Calculations with MACE-MPA-0, run in MACE, are used to find the biaxial strain in the (001) plane that gives LiH (rock salt) a strain normal to the plane of -0.8 % within 0.1 %. The available settings are limited to -2, -1, +1 and +2 %, and no runs can be made at other values.

Starting at -2 %, the result is 1.0 %. As a crystal that is stretched in a plane usually gets thinner across it, and the present result is too high, the setting -1 % lies on the appropriate side. Its run gives 0.5 %. From a straight line through the last two points, about +1.6 % is expected to meet the target. The nearest setting is +2 %, and it gives -0.8 %. The target is -0.8 %, and this result falls within the tolerance. The search ends after three runs.